Search over 12 crystals of space group R3m. Target density: 5.715 g/cm³ within 0.200 g/cm³. Each candidate is a separate PET-OMAD-S calculation in UPET 0.3.1.

Known mean atomic mass of each candidate:

```
candidate    mean atomic mass (u)
MgZn3HgS5                      58
AlGa4As3P2                     59
CdHgAsBr                      117
Sn5Bi3                        153
Mg2ZnCd2Te5                    98
ZnBeS2                         35
Ga4In3Sb7                     105
Tl4TeSeC2                     131
HfZnSb2                       122
In2B3As4N                      58
Cd2SnPb2Se5                   115
MgIrAs2                        92
```

For crystals of space group R3m, earlier results link mean atomic mass and density. A higher mean atomic mass mostly means a higher density. The next candidate is chosen on that basis. The first candidate is Mg2ZnCd2Te5. Its density comes out as 4.975 g/cm³. Too low. So the next pick has a higher mean atomic mass. Cd2SnPb2Se5, with 115 u, gives 7.524 g/cm³. Linear estimate from the last two results: mean atomic mass of about 103 u. Nearest remaining candidate: Ga4In3Sb7, 105 u. Result: 5.624 g/cm³. This is the crystal that was looked for. The search ends here.